# Screening crystals of space group Pm-3m by mean nearest-neighbour distance

Among 11 crystals of space group Pm-3m, one with a mean nearest-neighbour distance of 2.8284 Å is sought. The tolerance is 0.0300 Å. Candidates are calculated one after the other with r2SCAN in VASP.

The mean atomic mass needs no calculation here. The known values are listed below.

```
candidate  mean atomic mass (u)
Mg3ZnS4                      33
CaPb3F8                      68
BaCa3O                       55
Ca3ZnF8                      28
CdPb3S4                     108
Sc3SnC                       53
Ti3AlGe                      49
Sc4AsP3                      43
ZnNi3C                       51
Cd3PbTe4                    132
Nb15Al                       89
```

Earlier results cover crystals of space group Pm-3m. In them, a larger mean nearest-neighbour distance usually accompanies a higher mean atomic mass. That trend guides which candidate comes next. The search starts with ZnNi3C. The result is 2.0233 Å. The result is below the target. So a crystal with a higher mean atomic mass comes next: CdPb3S4, at 108 u. It yields 2.9304 Å. This lies above the target. The search moves to a lower mean atomic mass. The candidate is Nb15Al (89 u), and it gives 2.8400 Å. That is the crystal looked for. No further candidates are needed.